Which share of Ge replaced by Si gives Ge (diamond) a density of 3.145 g/cm³, within 0.100 g/cm³? Calculations with PBE in Quantum ESPRESSO 7.5 settle this. We pick the answer from 0, 12.5, 50, 75 and 100 %, because those are the only settings we can run.

Starting at 12.5 %, we obtain 4.770 g/cm³. This is too high, and one run does not show which way to go, so we try 75 % next. It gives 3.080 g/cm³. This meets the target of 3.145 g/cm³ within the tolerance, which ends the search after two runs.